At which pressure does the change in volume per atom of GaAlP2 (P3m1) reach -2.2 %, within 0.1 %? We answer this with a series of SevenNet-l3i5+D3(BJ) calculations in SevenNet. Runs were possible at 0.5, 1, 1.5 and 2 GPa and at no other settings, which limits the question to these points.

At 1.5 GPa, the initial run gives -1.6 %.

This is too high, and a single run does not show which way to go, so a second run is made at 1 GPa. It gives -1.1 %.

A linear estimate from the last two runs points to about 2.10 GPa, so we run at 2 GPa, the closest available setting, and obtain -2.2 %.

The value is therefore acceptable, and the search concludes after three runs in total.